## Biaxial strain in the (0001) plane as a control on the mean nearest-neighbour distance of Ti2ZnCdO6 (R3)

Using MACE-MPA-0 in MACE, we look for the biaxial strain in the (0001) plane that brings the mean nearest-neighbour distance of Ti2ZnCdO6 (R3) to 1.9350 Å, allowing a tolerance of 0.0008 Å. It should be kept in mind that the calculations were restricted to -1, -0.5, 0, +0.5 and +1 %.

A first calculation at +0.5 % gives a value of 1.9426 Å. The current value is too high, and the physics offers a clear guide here: stretching a crystal usually moves its atoms apart. Following this, the search turns to 0 %, where the value is 1.9387 Å.

A linear estimate from the last two results places the target near −0.47 %. We therefore run at −0.5 %, the closest available setting, and obtain 1.9349 Å. This meets the target of 1.9350 Å within the tolerance, which concludes the search after three runs.